**Identification of a crystal with a target substitution energy among iron-doped crystals**

Calculations with PBEsol in Quantum ESPRESSO are used to search 13 iron-doped crystals for one with a substitution energy of -0.9 eV, within 0.2 eV. Only one candidate is calculated at a time. The following values of the distance to the site's neighbours are available from earlier calculations.

| candidate | crystal structure | defect | mean distance to neighbours (Å) |
|---|---|---|---|
| MnMoO4 | P2/c | Fe-doped, cell of 24 atoms | 2.04 |
| TaNi5 | F-43m | Fe-doped, cell of 24 atoms | 2.73 |
| YCo2B2 | I4/mmm | Fe-doped, cell of 25 atoms | 1.97 |
| MgMnO2 | C2/m | Fe-doped, cell of 32 atoms | 2.17 |
| Ru | fcc | Fe-doped, cell of 27 atoms | 2.65 |
| BaSrTi2O6 | I4mm | Fe-doped, cell of 30 atoms | 1.91 |
| NiSi2 | fluorite | Fe-doped, cell of 24 atoms | 2.28 |
| TiVCN | R3m | Fe-doped, cell of 28 atoms | 2.11 |
| Ba2HfTiO6 | Fm-3m | Fe-doped, cell of 40 atoms | 1.94 |
| TiMnO3 | R-3 | Fe-doped, cell of 40 atoms | 2.07 |
| Ti2VN3 | I4/mmm | Fe-doped, cell of 30 atoms | 2.12 |
| Ta3Ru | P4/mmm | Fe-doped, cell of 32 atoms | 2.72 |
| MgRuSn4 | I4/mcm | Fe-doped, cell of 24 atoms | 2.80 |

Earlier results for iron-doped crystals show that those with a larger distance to the site's neighbours mostly have a lower substitution energy. This is used to guide the choice of the next candidate.

A first calculation is made for Fe-doped MgMnO2, giving 0.9 eV.

Since the result exceeds the target, the next candidate should have a larger distance to the site's neighbours. Fe-doped NiSi2 is chosen (2.28 Å), and -0.8 eV is obtained.

The search is concluded here, as this crystal gives the required value.